Which of the crystals of space group R3m that contain phosphorus has the wanted maximum zone-centre phonon frequency without LO shift

There are 12 crystals of space group R3m that contain phosphorus to choose from. The aim is a maximum zone-centre phonon frequency without LO shift of 363 cm⁻¹, within 20 cm⁻¹. Candidates are calculated one after the other with GFN1-xTB in tblite. We already have the mean nearest-neighbour distance of each candidate from earlier calculations. The values are as follows.

| candidate | mean nearest-neighbour distance (Å) |
|---|---|
| AlIn6As3P4 | 2.546 |
| Al7Sb2As2P3 | 2.402 |
| Al2In3P5 | 2.484 |
| In3BAs2P2 | 2.379 |
| AlInP2 | 2.434 |
| In7Sb2P5 | 2.607 |
| B5SbAs2P2 | 2.018 |
| Ga4SbAsP2 | 2.470 |
| In5SbAsP3 | 2.610 |
| B4As2PN | 1.857 |
| Al3In4P7 | 2.472 |
| Ga2AsP | 2.452 |

For crystals of space group R3m that contain phosphorus, earlier results link mean nearest-neighbour distance and maximum zone-centre phonon frequency without LO shift. When the mean nearest-neighbour distance is larger, the maximum zone-centre phonon frequency without LO shift is mostly lower. This guides the search.

First, B5SbAs2P2 is calculated. Its maximum zone-centre phonon frequency without LO shift is 783 cm⁻¹.

Since the result is too high, the next candidate has a larger mean nearest-neighbour distance. It is Al2In3P5, whose mean nearest-neighbour distance is 2.484 Å. The calculation gives 390 cm⁻¹.

A linear estimate suggests a mean nearest-neighbour distance of about 2.516 Å. No remaining candidate is closer to this than AlIn6As3P4, at 2.546 Å. The calculation gives 372 cm⁻¹.

This value is close enough to 363 cm⁻¹. The search is complete after three runs.